### Locating the biaxial strain in the (100) plane at which SnO (Pmn2_1) attains a given volume per atom

The aim here is to find the biaxial strain in the (100) plane for which SnO (Pmn2_1) has a volume per atom of 19.20 Å³, within 0.03 Å³, using r2SCAN+D3(BJ) calculations in GPAW 26.7.0. Runs are limited to -1.5, -1, -0.5 and 0 %, and no intermediate settings are available.

We begin at 0 %, which gives 19.36 Å³.

So far the value is too high. It is known that stretching a crystal usually gives it more volume. The search therefore moves to -1 %, which gives 19.00 Å³.

Drawing a straight line through the two most recent points gives about -0.44 % for the target. The closest setting we can use is -0.5 %, and it yields 19.18 Å³.

This value, 19.18 Å³ at -0.5 %, meets the target of 19.20 Å³, so three runs were sufficient.